This brief looks for the biaxial strain in the (001) plane at which ScAlGaN3 (Imm2) has a volume per atom of 10.16 Å³, to within 0.03 Å³. The calculations use PBE and are run with SIESTA. For reference, the available settings are -1, 0, +1 and +2 %, and no others.

A first run is made at 0 %. The result is 10.07 Å³. It is known that stretching a crystal usually gives it more volume. With the current value too low, the next setting to try is +1 %, which yields 10.23 Å³. Between 0 % and +1 %, two adjacent settings, the result passes the target of 10.16 Å³ without landing within the tolerance. The nearer one is +1 %, which gives 10.23 Å³. A linear estimate places the target at about +0.6 %.